At which pressure does the lattice parameter b of Al2GaInSbAs3 (P2_1) come to 5.804 Å, within 0.008 Å? We answer this with PET-MAD-S 1.6 calculations in UPET 0.3.1. Calculations are only available at the following settings: 0, 1.5, 3, 4.5 and 6 GPa.

To begin with, we calculate at 0 GPa and get 5.890 Å. The value so far is too high. Since pressure usually shortens the lattice parameters, the next setting to try is 3 GPa, which gave 5.801 Å. That is within the tolerance, so the search stops here.